Among 11 crystals that contain zirconium, we look for a volume per atom of 21.9 Å³, within 0.4 Å³. Calculations with SevenNet-0+D3(BJ) in SevenNet test the candidates one after another.

Each candidate comes with a known mean atomic mass:

| candidate | structure | mean atomic mass (u) |
|---|---|---|
| Zr2SnPbO8 | Cmm2 | 53 |
| ZrRuN2 | R-3m | 55 |
| ZrHf2TiO8 | Pm | 52 |
| BaCaZrHfO6 | Pm | 54 |
| ZrHf2S6 | R-3 | 71 |
| Sr4ZrSn3O12 | P4/m | 49 |
| BaZrAl2O6 | R32 | 38 |
| ZrGePb2O6 | I4mm | 67 |
| CaZr2PbO6 | P4/mmm | 53 |
| ZrHf2SnSe8 | I-42m | 100 |
| ZrSi2GeO8 | I-4 | 29 |

For crystals that contain zirconium, earlier results help. When the mean atomic mass is higher, the volume per atom is mostly larger as well. The choice follows this trend.

First up: ZrGePb2O6, with a volume per atom of 12.9 Å³. Too low. We move to a higher mean atomic mass and pick ZrHf2SnSe8 (100 u). The result is 23.4 Å³. Too high. We move to a lower mean atomic mass and pick ZrHf2S6 (71 u). The result is 21.6 Å³. That is close enough to 21.9 Å³. The search ends after three runs.